Question: which biaxial strain in the (10-10) plane gives Mg2AsI (P3m1) a minimum direct gap of 1.640 eV, within 0.004 eV? It is answered by runs with PBEsol in VASP. At settings other than -2.25, -1.5, -0.75 and 0 %, no runs are possible.

To begin, 0 % is tried, giving 1.558 eV. Result of the first run: too low, at an extreme setting. That leaves the settings on one side only. Next: −0.75 %, which gives 1.590 eV.

From the last two runs, a linear estimate gives about −1.92 %. Of the settings available, −2.25 % is nearest: 1.640 eV. Here the result meets the target of 1.640 eV within the tolerance, and the search is finished.